We search 8 crystals that contain titanium for a density of 3.1 g/cm³, allowing a tolerance of 0.2 g/cm³. Each candidate is treated individually with VASP 6.6.1 at the PBE level.

The mean atomic mass of each candidate, already known, is listed below.

| candidate | structure | mean atomic mass (u) |
|---|---|---|
| TiSi2O6 | C2/c | 22.23 |
| Ti3N2O3 | Cm | 27.45 |
| SrTiO3 | R3m | 36.70 |
| Ba2TiO4 | I4/mmm | 55.22 |
| TiCoSi | P-62m | 44.96 |
| TiWC2 | P-6m2 | 63.93 |
| Ti3Al2W3C4 | P3m1 | 66.43 |
| Ti4ZnGaC2 | P-6m2 | 43.82 |

Among crystals that contain titanium, previous calculations indicate that a higher mean atomic mass generally accompanies a higher density, and the selection is made accordingly.

1. The search starts with Ti3Al2W3C4, which gives 9.0 g/cm³.
2. The result being too high, the search proceeds to TiSi2O6, whose mean atomic mass of 22.23 u is lower. It returns 3.1 g/cm³.

With this result, the desired crystal has been found after two runs in total.